### Which biaxial strain in the (11-20) plane gives the target minimum optical phonon frequency for Cu (hcp)

I searched for the biaxial strain in the (11-20) plane that gave Cu (hcp) a minimum optical phonon frequency of 92.6 cm⁻¹ within 0.9 cm⁻¹, calculating each setting with MEAM in LAMMPS. The set of settings open to calculation was 0, +1, +2 and +3 %, and nothing else.

The starting point was +2 %, and the run there gave 98.0 cm⁻¹. Too high, and one point was not enough to know the direction. A second run at 0 % gave 110.1 cm⁻¹. A straight line through the last two runs reached the target at about +2.9 %. The nearest available setting was +3 %, which gave 92.8 cm⁻¹. The result was within the tolerance, which ended the search after three runs.